We seek the share of Al replaced by In for which the mean nearest-neighbour distance of Al2NiCu (P4/mmm) equals 2.76 Å within 0.01 Å. The calculations are done with PBE using VASP. The set of possible settings was limited to 0, 25, 50, 75 and 100 %.

The starting point is 75 %. It gives 2.66 Å.

The value falls short of the target. A second run at 25 % is needed to find the direction. It yields 2.54 Å.

The direction of the last step was wrong. A run at 100 %, on the other side, yields 2.76 Å.

This is close enough to the target value of 2.76 Å. The search therefore ends.